In this part we want to find which of 13 crystals of space group I4/mmm has an effective hole mass of 2.64 mₑ, within 0.07 mₑ. The effective hole mass is calculated for one candidate at a time with PBEsol in Quantum ESPRESSO.

The table below lists the minimum direct gap of each candidate, taken from earlier calculations.

```
candidate     minimum direct gap (eV)
La2ZnO4                           2.6
Li2Ta2PbO7                        2.8
Li2SiN2                           1.6
Y2In3N5                           0.7
Ba3Sc2O6                          2.0
Cs2AgAuCl6                        0.5
Y3InN4                            0.8
Mg3Cd2O5                          2.1
Li2CN2                            3.6
Li2La2Ti3O10                      2.2
Rb2HgO2                           2.2
Y2InN3                            0.7
Na3Ca2Cl7                         3.8
```

Earlier results for crystals of space group I4/mmm show that those with a larger minimum direct gap mostly have a larger effective hole mass. We used this to guide which candidate to try.

1. For Mg3Cd2O5, our first candidate, we get an effective hole mass of 0.66 mₑ.
2. The result is too low. Na3Ca2Cl7, with a minimum direct gap of 3.8 eV, is a candidate with a larger minimum direct gap, and it gives 2.67 mₑ.

This matches 2.64 mₑ within the tolerance, so the search is over.